For Zr2InS3 (P-3m1), where does the mean nearest-neighbour distance hit 2.707 Å, to within 0.001 Å, as we vary the pressure? We find out with PBE in VASP. We're limited here, because the only settings available for a run are 0, 0.5, 1 and 1.5 GPa.

We start at 0.5 GPa, which gives 2.716 Å.

The value so far is too high, and since pressure usually brings the atoms closer together, the next setting to try is 1.5 GPa, which gives 2.699 Å.

A straight line through the last two runs reaches the target at about 1.03 GPa. The nearest setting we can use is 1 GPa, and it gives 2.707 Å.

That is within the tolerance of the target, so the search stops here.